The aim is to find which of 10 crystals of four elements has an effective electron mass of 0.88 mₑ, within 0.03 mₑ. The effective electron mass is calculated with mBJ in VASP, one candidate at a time. Structural relaxation was done separately, with PBEsol, before the properties were calculated. Earlier calculations give the band gap of each candidate, as listed in the following table.

```
candidate    structure  band gap (eV)
Sc2AsPO8         I-4m2            5.3
Ag2H2SeO            Pm            1.0
Cd4TeSeS2         P3m1            1.2
TaNbAg2O6           R3            1.8
ZnCdC2O6           R-3            5.8
Ga2In2SbAs3         Pm            0.3
YScAl2O6          Imm2            5.0
Mg3ZnS2O2         Cmmm            3.7
Mg2Zn3CdSe6       P3m1            2.5
HfTiRu2O8         P4mm            2.1
```

In earlier results for crystals of four elements, those with a larger band gap mostly had a larger effective electron mass. The search relies on this trend when choosing candidates. The first candidate is Cd4TeSeS2, whose effective electron mass comes out as 0.21 mₑ. Since the result is below the target, a crystal with a larger band gap is chosen next. This is Mg3ZnS2O2, whose band gap is 3.7 eV, and its result is 0.44 mₑ. This is too low, so the next candidate should have a larger band gap: Sc2AsPO8, with 5.3 eV. It gives 0.87 mₑ. This crystal meets the target of 0.88 mₑ within the tolerance, and the search ends after three runs.